To find the biaxial strain in the (0001) plane at which La2Te2S (R-3m) attains a strain normal to the plane of -2.7 %, within 0.3 %, we performed a series of rev-vdW-DF2 calculations with VASP 6.6.1. Since runs are possible only at -3, -1.5, +1.5 and +3 %, the answer is restricted to these values.

The first calculation, at +1.5 %, gives -1.4 %. It is known that a crystal that is stretched in a plane usually gets thinner across it. As the current result was too high, this pointed to +3 % as the next setting, and the run there gave -2.9 %. This is close enough to the target of -2.7 % to fall within the tolerance, which ended the search.